Among 15 films that contain zirconium, we are looking for one whose ionisation energy is 6.354 eV, to within 0.100 eV. Each candidate is calculated in turn with PBEsol in GPAW.

Earlier calculations give us a starting point: the band gap of each candidate, shown in the table below.

```json
[
  {"candidate": "ZrNF(110)", "crystal structure": "half-Heusler", "film": "5.5 Å", "band gap (eV)": 2.535},
  {"candidate": "BaZrS3(001)", "crystal structure": "Pnma", "film": "3.5 Å", "band gap (eV)": 0.624},
  {"candidate": "ZrHgS3(11-20)", "crystal structure": "R-3c", "film": "6.6 Å", "band gap (eV)": 0.661},
  {"candidate": "Ba2ZrS4(100)", "crystal structure": "I4/mmm", "film": "7.4 Å", "band gap (eV)": 0.901},
  {"candidate": "ZrGeSeO3(001)", "crystal structure": "–", "film": "10 Å, Se at the surface", "band gap (eV)": 0.303},
  {"candidate": "ZrTiO4(001)", "crystal structure": "C2/m", "film": "14.4 Å", "band gap (eV)": 2.619},
  {"candidate": "ZrSiO4(110)", "crystal structure": "F-43m", "film": "11.7 Å", "band gap (eV)": 1.193},
  {"candidate": "ZrZnO3(11-20)", "crystal structure": "R3c", "film": "5.3 Å", "band gap (eV)": 2.929},
  {"candidate": "Zr5Se2O8(101)", "crystal structure": "–", "film": "15 Å, Se at the surface", "band gap (eV)": 1.246},
  {"candidate": "Zr3Hf2O10(100)", "crystal structure": "–", "film": "9 Å, Hf at the surface", "band gap (eV)": 3.232},
  {"candidate": "ZrHfS4(010)", "crystal structure": "P2_1/m", "film": "7.5 Å", "band gap (eV)": 1.115},
  {"candidate": "SrZrBi2(11-20)", "crystal structure": "R-3m", "film": "4.3 Å", "band gap (eV)": 0.715},
  {"candidate": "ZrHfSe4(100)", "crystal structure": "I-4m2", "film": "10.5 Å", "band gap (eV)": 0.466},
  {"candidate": "ZrO2(100)", "crystal structure": "Pca2_1", "film": "5.3 Å", "band gap (eV)": 3.721},
  {"candidate": "ZrSiC2(11-20)", "crystal structure": "P6_3mc", "film": "6.7 Å", "band gap (eV)": 0.834}
]
```

For films that contain zirconium, earlier results point to a simple trend: the band gap and the ionisation energy tend to rise together, so a larger band gap mostly means a higher ionisation energy. That trend guides our choice.

1. The search opens with ZrZnO3(11-20), whose calculated ionisation energy is 6.636 eV.
2. The result is above the target. We therefore move to a smaller band gap and try ZrTiO4(001) (2.619 eV), which gives 6.296 eV.

This crystal matches the target of 6.354 eV, so the search ends after two runs.